Screening of crystals that contain tin for minimum direct gap

Which of 15 crystals that contain tin has a minimum direct gap of 0.93 eV, within 0.20 eV? The minimum direct gap is calculated for one candidate at a time with GLLB-SC in GPAW 26.7.0. Structural relaxation preceded the calculations and was done with HSE06.

The candidates, with their known mean atomic mass:

```
candidate          structure  mean atomic mass (u)
Zn4SiSn3P8                C2                  55.8
SnPb5Te6                C2/m                 160.0
Mg2SiSnAs4               I-4                  61.9
Ba2TiSnO6              Fm-3m                  53.7
Ca2SiSnP4                I-4                  43.9
SrSnO3      cubic perovskite                  50.9
BaSnF6                  R-3m                  46.3
Cu2ZnSnS4                I-4                  54.9
ZnSnAsP           I2_12_12_1                  72.5
Si3Sn3N8                  C2                  39.5
BaSnO3      cubic perovskite                  60.8
CaSnO3      cubic perovskite                  41.4
SnO2                  rutile                  50.2
SnSe2                  I-42d                  92.2
SnS2                   Fd-3m                  60.9
```

In earlier results for crystals that contain tin, those with a higher mean atomic mass mostly showed a smaller minimum direct gap. Candidates are chosen with this in mind. For Cu2ZnSnS4, the first candidate, the minimum direct gap comes out as 1.37 eV. To lower the result, BaSnO3, with a higher mean atomic mass of 60.8 u, is calculated next: 3.37 eV. Against the rule of thumb, BaSnO3 lies further from the target, a sign that mean atomic mass is not all that counts. To lower the result, ZnSnAsP, with a higher mean atomic mass of 72.5 u, is calculated next: 0.87 eV. The search ends here, as this crystal fulfils the requirement.